At what biaxial strain in the (001) plane does Sn2SeS3 (Ima2) reach a volume per atom of 25.612 Å³, within 0.040 Å³? I addressed this with a series of PBE calculations in GPAW. Calculations can be carried out only at the following settings: -1, -0.5, 0, +0.5 and +1 %.

I began at 0 % and obtained 25.215 Å³. It is known that stretching a crystal usually gives it more volume. As my value so far was too low, I moved to +0.5 %, where the calculation gave 25.408 Å³. The last two runs, joined by a straight line, point to about +1.03 %. At +1 %, the closest available setting, I obtained 25.602 Å³. The result agrees with the target within the tolerance, and the search was complete after three runs.